For CrMo3CN3 (Pm), the pressure is varied until the lattice parameter a comes within 0.0010 Å of 5.5544 Å. All runs use PBE in VASP. Only 0, 1.5, 3 and 6 GPa can be used as settings.

The first run, at 0 GPa, gives 5.5611 Å.

So far the result is too high. Since pressure usually shortens the lattice parameters, the search moves to 1.5 GPa. The value there is 5.5545 Å.

This lies close enough to the target of 5.5544 Å. The search stops after two runs.